# Setting the volume per atom of TiWSn4 (Fdd2) by share of Sn replaced by Al

The goal is the share of Sn replaced by Al at which TiWSn4 (Fdd2) has a volume per atom of 19.504 Å³, to within 0.100 Å³. Each run uses PBEsol in Quantum ESPRESSO 7.5. The choice of setting is limited to 0, 25, 50, 75 and 100 %.

We start at 100 % and get 18.329 Å³.

The result is too low, and the first run sat at the edge of the range. So only one direction is left. Running 50 % gives 19.530 Å³.

That is within the tolerance, so no further run is needed. Total: two runs.